Question: which of 12 crystals that contain rhenium has a density of states near the Fermi level of 0.869 states/eV per atom, within 0.020 states/eV per atom? The density of states near the Fermi level is calculated with PBE in FLEUR MaX-R8.1, one candidate at a time. Structures: relaxed first with r2SCAN, a separate method. Candidates and their known mean atomic mass:

```
candidate  structure  mean atomic mass (u)
GaAgRe2       P4/mmm                 137.5
AgRe       CsCl type                 147.0
Al2Re       P6_3/mmc                  80.1
HfNbRe2         C2/m                 161.0
ZrNbRe2         C2/m                 139.1
Ga2Re       P6_3/mmc                 108.6
IrRe3         I4/mmm                 187.7
ReC2        P6_3/mmc                  70.1
ReB2        P6_3/mmc                  69.3
NbRe2Mo         C2/m                 140.3
GaRe3          Pm-3n                 157.1
TaNbRe2         C2/m                 161.6
```

Among crystals that contain rhenium, earlier results link the two properties. When the mean atomic mass is higher, the density of states near the Fermi level is mostly higher. The choice follows this.

Start with ReC2. Result: 0.405 states/eV per atom. Since the result is too low, the next candidate has a higher mean atomic mass. This is AgRe, with 147.0 u. Its result: 0.941 states/eV per atom. From the last two results, a straight line gives a mean atomic mass of about 136.7 u. The candidate GaAgRe2, at 137.5 u, is nearest. It gives 0.874 states/eV per atom. This is the crystal that was sought.